The task is to find the share of Nb replaced by Ta at which the density of NbGe2 (P6_222) reaches 8.139 g/cm³, within 0.200 g/cm³. Calculations with r2SCAN in VASP answer this. Calculations are available only at 0, 33.3, 66.7 and 100 %.

Run 1 is at 66.7 % and gives 10.226 g/cm³.

The target is lower than this. To learn which way to go, a second run is made at 100 %. It yields 11.257 g/cm³.

This step went in the wrong direction. A run on the other side, at 0 %, gives 8.172 g/cm³.

The result matches the target of 8.139 g/cm³ within the tolerance. No further run is needed.